I sought the strain along [111] under uniaxial stress at which the Drude plasma energy of Ba (bcc) comes to 3.106 eV with a tolerance of 0.008 eV, running PBEsol calculations in the unnamed code at several settings. Calculations are available only at the following settings: -2.4, -1.2, 0, +1.2 and +2.4 %.

The first run, at 0 %, gives 3.043 eV. Being below the target, this result calls for a second run to establish the direction. At −2.4 % I obtain 3.109 eV. With this result inside the tolerance, no further runs are needed. The search took two runs.